The question is at which biaxial strain in the (001) plane the in-plane stress of CdSiP2 (I-42d) comes to 0.877 GPa, within 0.200 GPa. It was answered by calculations with HSE06 using the unnamed code. Results can be obtained at -1.5, -0.75, +0.75 and +1.5 %, and at no other settings.

The first run, at -1.5 %, gave -1.724 GPa.

The result up to this point was too low. This, together with the fact that more stretching needs more tensile stress, led to +0.75 % being calculated next, and 0.789 GPa was obtained.

This result is within the tolerance, so the search was concluded.